Target: an elastic constant C12 of 41 GPa, within 3 GPa, among 14 crystals that contain barium. Method: WC in SIESTA 5.4.2, one candidate per run.

The formation energy of each candidate is known from earlier calculations and is listed in the table below.

```
candidate         structure  formation energy (eV/atom)
BaPbF6                 R-3m                       -2.77
Ba2TiPbO6             Fm-3m                       -2.67
Ba2ZrPbO6            P4/mmm                       -2.67
BaSrHf2O6             Fm-3m                       -3.58
BaAu2O2            I4_1/amd                       -1.19
BaIn3            Cu3Au type                       -0.34
BaAu2Se2             I4/mmm                       -0.74
BaTiTe3            P6_3/mmc                       -1.15
Ba3AgN             P6_3/mmc                       -0.50
BaCu2Se2             I4/mmm                       -0.92
BaPbH6                 R-3m                        0.04
BaLi2Se2             I4/mmm                       -1.68
BaLi2O2            I4_1/amd                       -2.09
BaTiO3     cubic perovskite                       -3.39
```

Earlier results for crystals that contain barium show that those with a higher formation energy mostly have a lower elastic constant C12. This guides the choice of the next candidate.

The first candidate is BaCu2Se2, with an elastic constant C12 of 25 GPa.

The value is too low, so the search turns to a lower formation energy: BaLi2Se2, at -1.68 eV/atom, gives 12 GPa.

The rule of thumb fails for BaLi2Se2, whose result moved away from the target. The formation energy is not all that counts, and further candidates are tried. Because the last result falls short of the target, BaPbF6 is taken next for its lower formation energy of -2.77 eV/atom. Its result is 39 GPa.

This crystal is the one that was looked for, so the search ends here.